The question here is which of the 14 crystals that contain selenium comes to a band gap of 1.34 eV, to within 0.06 eV. Calculations are done one candidate at a time, with LDA in GPAW 26.7.0. Values of formation energy from earlier calculations are listed for every candidate below.

| candidate | formation energy (eV/atom) |
|---|---|
| Mg4TeSeS2 (P3m1) | −1.2472 |
| AlSbTeSe2 (R3m) | −0.3767 |
| Na2H2SeO (Pm) | −1.0123 |
| CsRbMgSe2 (P-4m2) | −0.8732 |
| Zn3Te2Se (P3m1) | −0.4649 |
| MgSe2 (CdI2 type) | −0.4555 |
| ZnCdSe2 (P3m1) | −0.5789 |
| Ge2Se3S (P3m1) | −0.1951 |
| AgSe (rock salt) | −0.0259 |
| Ti2TaNbSe8 (C2/m) | −0.8753 |
| GePbTeSe (R3m) | −0.2848 |
| Ga5SbTe5Se4 (Cm) | −0.2698 |
| LiAsSe2 (R3m) | −0.5247 |
| GePbSe3 (Cm) | −0.1736 |

Among crystals that contain selenium, a higher formation energy has mostly gone with a smaller band gap in earlier results. The search used this as a guide.

Starting with GePbTeSe, the calculated band gap is 0.32 eV. To bring the value up, a candidate with a lower formation energy is needed. CsRbMgSe2, whose formation energy is −0.8732 eV/atom, gives 1.35 eV. That matches 1.34 eV closely enough, so the search stops after two runs.